Which of 8 crystals of space group Cm has an effective electron mass of 0.06 mₑ, within 0.01 mₑ? To answer this, the effective electron mass is calculated for one candidate at a time with PBE in GPAW 26.7.0.

The following table lists the band gap of the candidates, drawn from calculations carried out earlier.

```
candidate    band gap (eV)
Cd2TeSe              0.425
MgBeCd2Te4           1.290
AlGa2SbAs2           0.353
Cs2Rb2Se3S3          0.995
Al2GaSbAs2           0.692
HfIn2SiO7            2.654
BiSb3Te4Se2          0.486
Mg3ZnSe4             2.025
```

For crystals of space group Cm, previous results indicate that the band gap and the effective electron mass tend to rise together, a larger band gap mostly accompanying a larger effective electron mass. The next candidate is chosen with this in mind. First, Cs2Rb2Se3S3 is calculated, giving an effective electron mass of 0.66 mₑ. Too high, so the search moves to a smaller band gap. AlGa2SbAs2, at 0.353 eV, yields 0.03 mₑ. A linear estimate based on the last two results puts the required band gap at about 0.384 eV. The nearest candidate left is Cd2TeSe, with 0.425 eV, and the calculation gives 0.05 mₑ. This crystal matches the target within the tolerance and is the one sought.